Which biaxial strain in the (110) plane gives CoPt3 (Cu3Au type) a density of states near the Fermi level of 1.491 states/eV per atom, to within 0.007 states/eV per atom? This is determined by calculations with vdW-DF-cx in SIESTA. The available settings are -1, 0, +1 and +2 %, and runs at any other setting are not possible.

At 0 %, the result is 1.440 states/eV per atom. Too low. To find the direction, a second run follows at +1 %, giving 1.472 states/eV per atom.

A linear estimate from the last two runs puts the target near +1.6 %. The next run is at +2 %, the closest setting available, and gives 1.505 states/eV per atom. No setting meets the tolerance. +1 % and +2 % are neighbours and bracket the target of 1.491 states/eV per atom, but neither result is close enough. The closest is +2 %, with 1.505 states/eV per atom. Linear interpolation between the two reaches 1.491 states/eV per atom at about +1.6 %.